**The band gap across crystals of space group I-4m2 that contain sulfur and the choice of a candidate**

Which of 8 crystals of space group I-4m2 that contain sulfur has a band gap of 0.929 eV, to within 0.090 eV? To answer this, the band gap is calculated candidate by candidate with LDA, using VASP.

The starting point is the formation energy of the candidates, taken from earlier calculations and given in the following table.

| candidate | formation energy (eV/atom) |
|---|---|
| GaGeSbS4 | -0.343 |
| InGeBiS4 | -0.376 |
| Cd4PbSeS4 | -0.555 |
| Zn5TeS4 | -0.755 |
| Mg6ZnS7 | -1.420 |
| Mg2CdHg2S5 | -0.835 |
| ZnHg6S7 | -0.327 |
| MgZn4S5 | -1.011 |

For crystals of space group I-4m2 that contain sulfur, earlier results indicate that a higher formation energy mostly comes with a smaller band gap, so the next candidate is picked accordingly. The search starts with MgZn4S5, whose band gap is calculated to be 2.285 eV. Since the result lies above the target, we turn to a crystal with a higher formation energy, namely Cd4PbSeS4 at -0.555 eV/atom. It gives 0.956 eV. The search thus ends with Cd4PbSeS4, whose value of 0.956 eV meets the target within the tolerance. It took two runs.